We now seek, among 13 crystals of space group I4/m, a crystal with a density of 4.85 g/cm³, allowing 0.20 g/cm³. The density is obtained with PBE in VASP 6.6.1 for one candidate after another.

The mean atomic mass is already known for all candidates. It is listed in the following table.

| candidate | mean atomic mass (u) |
|---|---|
| BaFe2S4 | 54 |
| Sr2TiPbO6 | 53 |
| Mg4ZnO5 | 24 |
| Ca2VSbO6 | 35 |
| Tl2Te5 | 150 |
| Ca2NbBiO6 | 48 |
| La2SnPbO6 | 70 |
| La2SnPbS6 | 80 |
| KIr4O8 | 72 |
| Hf5P4C | 103 |
| Ca2ScTaO6 | 40 |
| La2SnPbSe6 | 108 |
| Sr2PtSeO6 | 55 |

Among crystals of space group I4/m, a higher mean atomic mass has mostly gone together with a higher density in earlier results, and the search makes use of this.

1. The search starts with Sr2PtSeO6. Its density is 6.99 g/cm³.
2. This is too high, so the next candidate should have a lower mean atomic mass: Mg4ZnO5, with a mean atomic mass of 24 u. It gives 4.15 g/cm³.
3. A straight line through the last two points meets the target at a mean atomic mass of about 32 u. The nearest candidate left, Ca2VSbO6 with 35 u, gives 4.80 g/cm³.

Its result lies within the tolerance of the target, so this is the crystal sought, found after three runs.